We ask at which biaxial strain in the (001) plane the effective hole mass of HfP2S6 (Fdd2) reaches 1.648 mₑ, within 0.005 mₑ, and answer this with TPSS calculations in VASP 6.6.1. The geometries used throughout were relaxed beforehand with r2SCAN, a different method from the one used for the properties. Runs are available at -1, -0.5, 0, +0.5 and +1 % and at no other settings.

Our first calculation was done at 0 %. It yields 1.635 mₑ. This is too low. We needed a second point to see which direction helps and chose -0.5 %, which gives 1.618 mₑ. The linear estimate based on the last two runs is about +0.38 %. Running at +0.5 %, the nearest setting on offer, gives 1.658 mₑ. No available setting meets the tolerance. The target of 1.648 mₑ lies between the results for the neighbouring settings 0 % and +0.5 %, but neither is close enough. The nearer of the two is +0.5 %, at 1.658 mₑ, and a straight line between the two results reaches the target at about +0.28 %.